## Finding the biaxial strain in the (010) plane that gives Al4NiPt2Ru (Cmmm) a target density

We look for the biaxial strain in the (010) plane that brings the density of Al4NiPt2Ru (Cmmm) to 10.149 g/cm³, with a tolerance of 0.009 g/cm³. Each run uses PBEsol in GPAW. Only the settings -2, -1, 0, +1 and +2 % are available for runs.

You start at +2 % and obtain 10.130 g/cm³. The current value is too low. From physics we know that stretching a crystal usually lowers its density, so +1 % is the sensible next choice. It yields 10.152 g/cm³. The value is within the tolerance, and the search ends after two runs.